Finding the biaxial strain in the (001) plane that gives MgIr2O4 (spinel) the wanted mean nearest-neighbour distance

At what biaxial strain in the (001) plane does the mean nearest-neighbour distance of MgIr2O4 (spinel) come to 2.064 Å, within 0.001 Å? This is settled by calculations with UPET 0.3.1 using PET-OMAD-S. Because runs can be performed only at 0, +1, +2 and +3 %, the discussion that follows is confined to these settings.

The search begins at 0 %, where the result is 2.042 Å. The result so far was too low, and since stretching a crystal usually moves its atoms apart, the next run used +1 %, which gave 2.049 Å.

On a linear estimate the target lies at about +3.1 %, and at +3 %, the nearest setting available, one obtains 2.064 Å. The search is complete after three runs: +3 % gives 2.064 Å, which meets the target.

Each of the calculations discussed above is listed in the table that follows, in the order in which it was run.

| strain (%) | mean nearest-neighbour distance (Å) |
|---|---|
| 0 | 2.042 |
| 1 | 2.049 |
| 3 | 2.064 |